Among 12 crystals that contain lanthanum, we look for a volume per atom of 23.125 Å³. A deviation of up to 0.500 Å³ is accepted. Candidates are calculated one by one with MACE-MPA-0, using MACE.

Each candidate has a known mean atomic mass, as follows:

```json
[
  {"candidate": "LaYSc2O6", "structure": "P-6m2", "mean atomic mass (u)": 41},
  {"candidate": "LaAl4Bi3O12", "structure": "Im-3m", "mean atomic mass (u)": 53},
  {"candidate": "LaTaCd2N4", "structure": "I-4m2", "mean atomic mass (u)": 75},
  {"candidate": "La4S5O", "structure": "Cm", "mean atomic mass (u)": 73},
  {"candidate": "KNaLa2Sn4O12", "structure": "I4/mmm", "mean atomic mass (u)": 50},
  {"candidate": "LaTiNO2", "structure": "I2_12_12_1", "mean atomic mass (u)": 47},
  {"candidate": "LaNbS4", "structure": "C2/c", "mean atomic mass (u)": 60},
  {"candidate": "La4Mn2FeCoSn4", "structure": "I-42m", "mean atomic mass (u)": 105},
  {"candidate": "LaYO3", "structure": "P3m1", "mean atomic mass (u)": 55},
  {"candidate": "La3Zr3In2C2", "structure": "P-4m2", "mean atomic mass (u)": 94},
  {"candidate": "La2CoO4", "structure": "I4/mmm", "mean atomic mass (u)": 57},
  {"candidate": "LaTaCoAu", "structure": "Amm2", "mean atomic mass (u)": 144}
]
```

Earlier results for crystals that contain lanthanum show that a higher mean atomic mass mostly goes with a larger volume per atom. This guides the choice.

The search begins with LaTaCd2N4, which gives 14.325 Å³. This is too low. So the next crystal should have a higher mean atomic mass. We take La4Mn2FeCoSn4, with mean atomic mass 105 u. It gives 25.523 Å³. A straight line through the last two results puts the target at a mean atomic mass of about 99 u. Of the remaining candidates, La3Zr3In2C2 comes nearest (94 u). It gives 23.081 Å³. So this is the crystal we were looking for.